### Which of the crystals that contain cadmium has the required minimum direct gap?

Which of 9 crystals that contain cadmium has a minimum direct gap of 1.206 eV, to within 0.050 eV? The minimum direct gap is calculated with revPBE in SIESTA, one candidate at a time.

Earlier calculations have provided the volume per atom for every candidate. These are collected in the following table.

| candidate | volume per atom (Å³) |
|---|---|
| Mg3Cd2Te3Se2 (Cm) | 33.1 |
| CdSi2PbO7 (C2) | 13.4 |
| CsCd4As3 (P4/mmm) | 29.1 |
| BeCd2HgSe4 (Pm) | 27.2 |
| Cd2TeSe (P3m1) | 34.6 |
| Cd4TeSeS2 (Cm) | 29.7 |
| CdZnS2 (P3m1) | 24.1 |
| BeCd2HgS4 (Pm) | 23.5 |
| CdSi2SnO7 (C2) | 12.6 |

In earlier results for crystals that contain cadmium, those with a larger volume per atom have mostly had a smaller minimum direct gap, so we choose candidates with this in mind. Starting with Cd4TeSeS2, the calculation gives 0.574 eV. That is too low, so we turn to a crystal with a smaller volume per atom: BeCd2HgS4, whose volume per atom is 23.5 Å³. It gives 1.171 eV. So this is the crystal we were seeking, and no further candidates need be examined.